Finding the biaxial strain in the (010) plane that gives Ge3C (C2/m) a chosen volume per atom

For Ge3C (C2/m), the biaxial strain in the (010) plane is to be found at which the volume per atom comes to 16.916 Å³ ± 0.050 Å³. Each setting is calculated with PBE in the unnamed plane-wave code. We can perform runs at -2, -1, 0, +1 and +2 %, but at no other settings.

Starting at 0 %, the result is 17.420 Å³.
The present result is too high, and stretching a crystal usually gives it more volume. This points to -1 % as the next setting. There the value comes out at 17.152 Å³.
Assuming a straight-line dependence through the last two runs, the target would be met at about -1.9 %. At -2 %, the nearest available setting, the result is 16.907 Å³.
That is within the tolerance, and no further run is needed.